The runs below seek the biaxial strain in the (111) plane at which NbC (rock salt) has a Fermi velocity of 7.98 ×10⁵ m/s, within 0.01 ×10⁵ m/s. All of them were carried out with AM05 in VASP. Because runs are possible only at -0.8, 0, +0.8 and +1.6 %, any setting outside this list lies beyond what the data set can address.

The first run, at 0 %, gives 8.10 ×10⁵ m/s. The value is above the target. Since one run alone does not tell in which direction to go, a second one follows at +1.6 %, giving 7.87 ×10⁵ m/s. A straight line through the last two runs reaches the target at about +0.83 %. The nearest available setting is +0.8 %, and the run there gives 7.98 ×10⁵ m/s. The result falls within the tolerance around the target 7.98 ×10⁵ m/s, which ended the search after three runs.